# A search among crystals that contain tin for a given effective hole mass

The task is to find, among 10 crystals that contain tin, one with an effective hole mass of 0.972 mₑ ± 0.060 mₑ. Candidates are calculated one by one with r2SCAN in VASP. The band gap of each candidate is known from earlier calculations. The table lists it.

| candidate | structure | band gap (eV) |
|---|---|---|
| LiSn2BiO6 | R3 | 2.6 |
| Si5Ge6Sn | Pm | 0.5 |
| Mg2Cd3Sn3O8 | C2 | 1.0 |
| K2SnI6 | P4/mnc | 0.9 |
| Mg2SnF6 | P-62m | 4.4 |
| RbKSn8P6O24 | R3 | 4.1 |
| Si2GeSnO8 | Cmm2 | 3.3 |
| SnPbBr2F2 | P4mm | 2.4 |
| ZrTi3Pd4Sn4 | P-43m | 0.6 |
| Hf2GeSnO8 | Pmmn | 2.8 |

The candidates are crystals that contain tin. In earlier results for such crystals, a larger band gap mostly went with a larger effective hole mass. This rule guides the search. The search starts with ZrTi3Pd4Sn4, whose effective hole mass is 0.780 mₑ. Since this falls short of the target, the search moves to a larger band gap. Mg2Cd3Sn3O8 has 1.0 eV and gives 0.923 mₑ. This is the crystal that was sought. The search ends.